In this exercise, the biaxial strain in the (110) plane is varied until the mean nearest-neighbour distance of K2TaNbO6 (P4/mmm) equals 2.1655 Å within 0.0004 Å. The values are calculated with PET-MAD-S 1.6 using UPET 0.3.1. The search is restricted to the settings at which runs can be performed, namely -0.5, 0, +0.5 and +1 %.

We begin at 0 %, which yields 2.1625 Å. Because stretching a crystal usually moves its atoms apart, a result that is too low tells us on which side of the current setting to look. The next run uses +1 % and yields 2.1664 Å. Since the target is bracketed by the runs at 0 % and +1 %, the next run is at +0.5 %, between the two. It gives 2.1653 Å. The result is within the tolerance, so the target of 2.1655 Å is met and no further runs are needed. Interpolated between the runs, the setting for exactly 2.1655 Å is about +0.591 %.